Finding the share of Mg replaced by Zn that gives MgO (rock salt) the wanted lattice parameter a

The aim here is to find the share of Mg replaced by Zn at which the lattice parameter a of MgO (rock salt) reaches 4.256 Å, within 0.002 Å. The calculations use PET-OMAD-S in UPET. Only the settings 0, 25, 50, 75 and 100 % were available for the calculations.

Our first run is at 25 %, and it comes out at 4.231 Å.
That is too low, and one run does not tell us which way to go, so a second run follows at 75 %. It gives 4.255 Å.
With this result inside the tolerance, we can stop the search.